Mean nearest-neighbour distance among crystals with the rock-salt structure

Which of 9 crystals with the rock-salt structure has a mean nearest-neighbour distance of 2.119 Å, within a tolerance of 0.040 Å? To answer this, the mean nearest-neighbour distance is computed for each candidate in turn with SevenNet-l3i5+D3(BJ) in SevenNet. The candidates and their known values of the mean atomic mass are presented in the following table.

| candidate | mean atomic mass (u) |
|---|---|
| CaS | 36.07 |
| CsCl | 84.18 |
| CsF | 75.95 |
| SrS | 59.84 |
| BaS | 84.70 |
| MgO | 20.15 |
| BaO | 76.66 |
| CdS | 72.23 |
| NaF | 20.99 |

Among crystals with the rock-salt structure, previous calculations indicate that a higher mean atomic mass generally accompanies a larger mean nearest-neighbour distance. The search is directed accordingly. The first candidate is BaS, and its mean nearest-neighbour distance comes out at 3.194 Å. The value lies above the target. The next candidate is therefore MgO, with a lower mean atomic mass of 20.15 u, and its calculation yields 2.102 Å. This crystal is therefore the one sought, and the search concludes.